Task: among 11 crystals of three elements, find one with an effective electron mass of 0.67 mₑ ± 0.03 mₑ. Each candidate is calculated separately with PBEsol in VASP. The candidates and their minimum direct gaps, as obtained in earlier calculations:

<table>
<tr><th>candidate</th><th>minimum direct gap (eV)</th></tr>
<tr><td>Si2CO6 (C222)</td><td>6.02</td></tr>
<tr><td>YAl5N6 (P3m1)</td><td>2.59</td></tr>
<tr><td>Ge2PbC3 (P3m1)</td><td>0.74</td></tr>
<tr><td>Ca2RuH6 (Fm-3m)</td><td>2.38</td></tr>
<tr><td>Mg3TeSe2 (I-4m2)</td><td>2.03</td></tr>
<tr><td>Si2SnC3 (P3m1)</td><td>2.39</td></tr>
<tr><td>Ca2SbI (P3m1)</td><td>1.87</td></tr>
<tr><td>Cd4Te3Se (R3m)</td><td>0.30</td></tr>
<tr><td>AlIn2As3 (Cc)</td><td>0.34</td></tr>
<tr><td>La4Zr3O12 (R-3)</td><td>3.94</td></tr>
<tr><td>NaSbF6 (Fm-3m)</td><td>5.02</td></tr>
</table>

In earlier results for crystals of three elements, minimum direct gaps and effective electron masses mostly rise together: a larger minimum direct gap, a larger effective electron mass. The selection follows this trend. The calculation for Mg3TeSe2, the first candidate, yields 0.19 mₑ. The result is below the target. We move to a larger minimum direct gap and take NaSbF6 (5.02 eV), which gives 0.91 mₑ. From the last two results, a linear estimate puts the target near a minimum direct gap of 4.02 eV. The next candidate is therefore La4Zr3O12, with 3.94 eV. It gives 1.47 mₑ. La4Zr3O12 breaks the rule of thumb: its result lies further from the target, so more than the minimum direct gap plays a part. Since that is too high, Ca2RuH6, with a smaller minimum direct gap of 2.38 eV, is next. Result: 0.66 mₑ. It meets the target 0.67 mₑ, and the search ends with this crystal.